# Finding the pressure that gives LiZnSb (P6_3mc) a chosen lattice parameter c

For LiZnSb (P6_3mc), we look for the pressure at which the lattice parameter c equals 7.128 Å within 0.010 Å. Each run uses r2SCAN in VASP. The calculations cover only the settings 0, 1.5, 3 and 6 GPa.

The search opens with a run at 0 GPa. It yields 7.167 Å. The value so far is too high. Since pressure usually shortens the lattice parameters, the next run moves to 1.5 GPa, which gives 7.095 Å. Between the neighbouring settings 0 GPa and 1.5 GPa the result passes the target of 7.128 Å, but neither of them lands within the tolerance. The nearest result belongs to 1.5 GPa and equals 7.095 Å. A straight line through both results meets the target at roughly 0.8 GPa.